We look for the pressure that brings the volume per atom of TaWAs2Cl2 (P-6m2) to 17.8 Å³, with a tolerance of 0.1 Å³. Each run uses r2SCAN+D3(BJ) in the unnamed plane-wave code. Only the settings 0, 2, 4, 6 and 8 GPa are available for runs.

A first calculation at 0 GPa gives 18.9 Å³.

The current value is too high. From physics we know that pressure lowers the volume per atom, so 2 GPa is the sensible next choice. It yields 18.3 Å³.

From a linear estimate, the target lies at about 3.7 GPa. You run the nearest setting, 4 GPa, which gives 17.8 Å³.

That meets the target within the tolerance. The search ends here, after three runs.